**Search among crystals of space group Imm2 for a specified effective electron mass**

Among 13 crystals of space group Imm2, one is sought whose effective electron mass equals 0.76 mₑ to within 0.03 mₑ. Calculations with PBEsol in VASP are made for a single candidate at a time. The band gap of each candidate is known from earlier calculations and is listed below.

\begin{tabular}{lr}
\hline
candidate & band gap (eV) \\
\hline
SrHfAl2O6 & 4.01 \\
MgZnCdO3 & 0.71 \\
Al3Sb2P & 0.77 \\
Al4GaSb5 & 0.91 \\
CsTlP2S6 & 1.62 \\
SrCaTi2O6 & 2.16 \\
In2Se2S & 0.67 \\
MgPb2TeSe2 & 0.61 \\
Sc2GaIn2N5 & 1.06 \\
Ag5IBrCl3 & 0.53 \\
CsK3Ag4O4 & 1.47 \\
HfTiSiGeO8 & 1.40 \\
Cd5Te4Se & 0.49 \\
\hline
\end{tabular}

Among crystals of space group Imm2, a larger band gap has mostly gone with a larger effective electron mass in earlier results. This trend is used to choose which candidate to try.

First to be calculated is Al4GaSb5, with an effective electron mass of 0.16 mₑ. The result lies below the target. The next choice, CsTlP2S6, has a larger band gap of 1.62 eV and gives 0.75 mₑ. This crystal is therefore the one being looked for.